Which of 13 crystals that contain tantalum has a density of 4.2 g/cm³, to within 0.2 g/cm³? We calculate the density one candidate at a time with PBEsol in the unnamed code.

Each candidate's mean atomic mass is available in advance, as listed below.

| candidate | mean atomic mass (u) |
|---|---|
| TaNbSb2 (Imm2) | 129.3 |
| YTaO4 (Pmn2_1) | 55.6 |
| TaVS5 (P-1) | 56.0 |
| HfTa3Se3O5 (Pmm2) | 86.5 |
| Ta3Nb4VC2N6 (Cm) | 67.1 |
| YTiTa2O8 (C2) | 52.2 |
| Ba2TaAlO6 (P4/mmm) | 57.9 |
| TaAl (CsCl type) | 104.0 |
| Ta8Cr (I4/mmm) | 166.6 |
| Zr2HfTaFe8 (P3m1) | 82.4 |
| Ta2Al5Cu (P4/mmm) | 70.0 |
| TaNbVTe6 (Cm) | 121.2 |
| TaNbAsP (Imm2) | 94.9 |

For crystals that contain tantalum, earlier results suggest that the mean atomic mass and the density tend to rise together. That helps in choosing which candidate to try.

We start with Zr2HfTaFe8, which gives 10.2 g/cm³. Too high, so we pick a lower mean atomic mass. For YTaO4, with 55.6 u, we get 4.3 g/cm³. The search ends here, since this crystal is the one sought.